The task is to find which of 8 crystals of space group P-4 that contain phosphorus has a formation energy of −0.33 eV/atom, within 0.08 eV/atom. For this, the formation energy of one candidate after another is calculated with PBEsol, using VASP.

Before the search is started, the known values of volume per atom for the candidates are listed, taken from earlier calculations.

| candidate | volume per atom (Å³) |
|---|---|
| Al2Ga2SbAsP2 | 22.8 |
| Na6AsPS8 | 21.1 |
| TaNb2PO10 | 12.6 |
| GaBP2O8 | 12.5 |
| ZnSiAsP | 20.0 |
| Na6AsPSe8 | 23.9 |
| ZnSnAsP | 23.6 |
| CdPbAsP | 28.0 |

For crystals of space group P-4 that contain phosphorus, the volume per atom and the formation energy have mostly risen together in earlier results: a larger volume per atom went with a higher formation energy. The next candidate is chosen on this basis.

The first candidate is TaNb2PO10, for which a formation energy of −2.60 eV/atom is obtained.

A larger volume per atom should bring the value up, so ZnSnAsP is chosen, with 23.6 Å³. Its result is −0.16 eV/atom.

The next candidate is chosen with a straight line through the last two results, which meets the target at a volume per atom of about 22.8 Å³. This is closest to Al2Ga2SbAsP2 (22.8 Å³), which gives −0.34 eV/atom.

This result lies within the tolerance, and the search among the crystals is stopped here after three runs.